**Tuning the band gap of Si3GeO8 (Cmmm) by biaxial strain in the (010) plane**

The aim is the biaxial strain in the (010) plane at which Si3GeO8 (Cmmm) has a band gap of 3.660 eV, within 0.070 eV. Runs with r2SCAN in VASP 6.6.1 are used to find it. The crystal structures were relaxed beforehand with PBE. The available settings are limited to -3, -1.5, 0, +1.5 and +3 %.

At 0 %, the first result is 4.344 eV.

Too high, but the direction is not yet known, so the next run is at -1.5 %. It gives 4.686 eV.

A linear estimate from the last two results puts the target near +3.0 %. The closest setting is +3 %, which gives 3.630 eV.

The value is close enough to the target, so no further run is needed. The search took three runs.